The target is a band gap of 0.637 eV for AlGa3As3P (Cm), with a tolerance of 0.020 eV. We vary the biaxial strain in the (010) plane and compute each setting with PBEsol+D3 in SIESTA 5.4.2. We take the crystal structures as relaxed with r2SCAN and do not relax them again. The setup permits runs at 0, +0.8, +1.6 and +2.4 %. No intermediate or further settings enter the calculation.

We start at +1.6 % and obtain 0.783 eV. We are above the target and do not yet know the direction, so we probe +2.4 %. The result is 0.638 eV. The value falls within the tolerance. We stop the search.